## Determination of the strain along [0001] under uniaxial stress giving a set density for LaNiSnH2 (P6_3/mmc)

We seek the strain along [0001] under uniaxial stress that brings the density of LaNiSnH2 (P6_3/mmc) to 7.03 g/cm³, within 0.01 g/cm³, using PET-OMat-S calculations in UPET. Restriction: the setting is limited to -3, -1.5, 0, +1.5 and +3 %.

At 0 %, the first run gives 7.14 g/cm³.

Result so far: too high. Known relation: stretching a crystal usually lowers its density. Next setting accordingly: +3 %. Value: 7.02 g/cm³. This is within the tolerance, and the search ends.